I search for the pressure that gives Cr2Al (I4/mmm) a volume per atom of 12.21 Å³ (tolerance 0.02 Å³), calculating with HSE06 in the unnamed code. Runs are possible at 0, 2, 4 and 6 GPa only, so I have to work with those points.

Starting point: 4 GPa, giving 11.97 Å³. The value so far is too low. Since pressure lowers the volume per atom, I moved to 2 GPa, which gives 12.08 Å³. From a straight line through the last two runs the target should lie at about -0.4 GPa. At 0 GPa, the closest I can use, I get 12.20 Å³. The result matches the target of 12.21 Å³ closely enough, so I end the search.